## Finding a crystal with the required formation energy among crystals that contain niobium

Problem: which of the 11 crystals that contain niobium has a formation energy of -0.96 eV/atom, to within 0.05 eV/atom? The formation energy is calculated with PET-OMAD-S in UPET 0.3.1, one candidate at a time.

From earlier calculations, the mean nearest-neighbour distances of the candidates are as follows.

\begin{tabular}{lrr}
\hline
candidate & structure & mean nearest-neighbour distance (Å) \\
\hline
Nb3W3C5 & Cm & 2.16 \\
Nb6AlPt & Pm-3 & 2.64 \\
TaNbS5 & Pm & 2.36 \\
Nb2WMo2 & R-3m & 2.73 \\
NbWMo2 & Cmmm & 2.71 \\
Nb2CN & Fd-3m & 2.19 \\
Ti2NbCN2 & Imm2 & 2.11 \\
ZrNbV4 & Cm & 2.63 \\
Nb5CN4 & R-3m & 2.18 \\
Nb2AsP & Imm2 & 2.54 \\
ZrNbCN & R3m & 2.23 \\
\hline
\end{tabular}

We are guided by earlier results for crystals that contain niobium: where the mean nearest-neighbour distance is larger, the formation energy is mostly higher as well.

We begin with Nb2WMo2, which gives -0.07 eV/atom.

Since the value exceeds the target, we choose a smaller mean nearest-neighbour distance: TaNbS5 (2.36 Å), which gives -0.68 eV/atom.

The linear estimate for the mean nearest-neighbour distance is about 2.19 Å. The nearest candidate left is Nb2CN (2.19 Å), giving -0.97 eV/atom.

The result agrees with the target of -0.96 eV/atom within the tolerance, so this is the crystal sought.